## Finding the strain along [001] under uniaxial stress that gives HfO2 (P4_2/nmc) a chosen uniaxial stress

Which strain along [001] under uniaxial stress gives HfO2 (P4_2/nmc) a uniaxial stress of -3.375 GPa within 0.600 GPa? Runs with PBEsol in Quantum ESPRESSO 7.5 answer this. Only the settings -2, -1, +1 and +2 % are available for runs.

First run at +1 % gives 3.047 GPa.

The value so far is too high. Since more stretching needs more tensile stress, the next setting is -1 %, which gives -3.400 GPa.

That matches -3.375 GPa within tolerance, and the search stops here, after two runs.